The goal is to find which of 11 films that contain aluminium has a band gap of 2.192 eV, within 0.090 eV. The band gap is calculated with PBE in VASP 6.6.1, one candidate at a time. We begin with known values. The following table gives the mean nearest-neighbour distance of each candidate from earlier calculations.

```
candidate,crystal structure,film,mean nearest-neighbour distance (Å)
Al2GaAg2(001),–,"10 Å, Ga at the surface",2.70
AlN(110),zinc blende,14.0 Å,1.87
Al4SbAs2P(11-20),P3m1,10.2 Å,2.45
AlGa2In3N6(10-10),P31m,5.1 Å,1.95
AlGaO3(11-20),R3c,9.9 Å,1.87
Al2AsP(11-20),R3m,17.9 Å,2.39
Al4Ga2As3P3(100),–,"8 Å, P at the surface",2.40
Al2GaAs3(100),I-4m2,8.0 Å,2.46
AlGaAsN(11-20),R3m,3.5 Å,1.98
LaAl2Pb2(10-11),P-3m1,7.3 Å,2.93
Al2Cu(100),–,"13 Å, Cu at the surface",2.63
```

Earlier results for films that contain aluminium show a trend. Those with a larger mean nearest-neighbour distance mostly have a smaller band gap. We use this to guide the choice. The first crystal to be calculated is Al2Cu(100). It gives 0.000 eV. Since the value is too low, the search moves to a smaller mean nearest-neighbour distance. The next candidate is AlN(110), with 1.87 Å. It gives 2.655 eV. The last two results define a straight line. On this line, the target lies at a mean nearest-neighbour distance of about 2.00 Å. The next candidate is AlGaAsN(11-20), with 1.98 Å. It gives 2.154 eV. This crystal meets the target. No further candidates need to be checked.